Here I looked for the strain along [001] under uniaxial stress that gives ZrHf3N2 (Amm2) a density of 11.99 g/cm³, allowing a deviation of 0.02 g/cm³. All runs used PBEsol in VASP. Keep in mind that we can only run the calculations at -2.4, -1.2, 0, +1.2 and +2.4 %, so the answer has to be one of those settings.

I started at +2.4 %, which gives 11.76 g/cm³. The current result is too low, and stretching a crystal usually lowers its density. Putting those two together, the next setting to try was +1.2 %. It gave 11.84 g/cm³. A linear estimate from the last two runs suggests −1.1 %. I ran the nearest available setting, −1.2 %, and got 12.00 g/cm³. This is close enough to the target of 11.99 g/cm³, and the search ends after three runs.